### Search over thickness of a film with (11-20) faces for a target mean nearest-neighbour distance of SrHfB2C2 (P-3m1)

For SrHfB2C2 (P-3m1), the question is which thickness of a film with (11-20) faces gives a mean nearest-neighbour distance of 1.9530 Å within 0.0010 Å. Each run is a PBEsol calculation in Quantum ESPRESSO. The entries for this crystal cover 4.4, 5.9, 7.4 and 8.9 Å and no other settings.

The search begins at 8.9 Å with a result of 1.9635 Å.

A value above the target at the end of the range leaves only one direction open. The run with 5.9 Å comes next and gives 1.9534 Å. This satisfies the tolerance. No more settings are tried.